**Mean nearest-neighbour distance screening of crystals that contain indium**

We calculate the mean nearest-neighbour distance of 10 crystals that contain indium one by one with HSE06 in the unnamed code until one lands within 0.03 Å of 2.63 Å. The table below lists the known mean atomic mass of each candidate.

```
candidate              mean atomic mass (u)
InCuAu2 (I4/mmm)                     143.08
In2BiSb (P4mm)                       140.09
YInO3 (R3c)                           50.34
InNiSn (half-Heusler)                 97.41
Li2InBS4 (I-4)                        33.47
In2Rh (antifluorite)                 110.85
Sc2InN3 (C2/c)                        41.13
InCuO2 (R-3m)                         52.59
Sc2Al2InN5 (C2/m)                     32.87
Al5Ga2InSb4As4 (P1)                   73.49
```

Among crystals that contain indium, those with a higher mean atomic mass mostly have a larger mean nearest-neighbour distance, according to earlier results. We use this to choose the next candidate.

We start with In2BiSb, which gives 3.03 Å. The result exceeds the target. We move to a lower mean atomic mass and take InNiSn (97.41 u), which yields 2.67 Å. Too high. The next choice is Al5Ga2InSb4As4, with a lower mean atomic mass of 73.49 u, and it returns 2.53 Å. After three runs, the search stops with no hit. The rule that guides it points to a mean atomic mass from 73.49 u to 97.41 u, and the remaining candidates all lie outside that window. InNiSn comes closest, with 2.67 Å.